Out of 8 crystals of space group P-43m, we look for one with an elastic constant C44 of 194.22 GPa, within 4.00 GPa, and compute the elastic constant C44 one candidate at a time with LDA in VASP.

From earlier calculations we already have the mean nearest-neighbour distance of each candidate, and we put them in a table.

\begin{tabular}{lr}
\hline
candidate & mean nearest-neighbour distance (Å) \\
\hline
In4PN3 & 2.214 \\
Si3SnC4 & 1.929 \\
In4As3P & 2.570 \\
Ga4PN3 & 2.015 \\
Na2Mg3Te4 & 2.845 \\
Al4PN3 & 1.980 \\
Cd4Te3Se & 2.691 \\
Ge3As4 & 2.458 \\
\hline
\end{tabular}

If we look at earlier results for crystals of space group P-43m, a larger mean nearest-neighbour distance mostly comes with a lower elastic constant C44. We choose the next candidate with that in mind.

We start with Na2Mg3Te4, and its elastic constant C44 comes out at 8.68 GPa. Too low. We move to a smaller mean nearest-neighbour distance and take Si3SnC4, whose mean nearest-neighbour distance is 1.929 Å. It gives 195.98 GPa. So this is the crystal we are looking for, and we stop after two runs.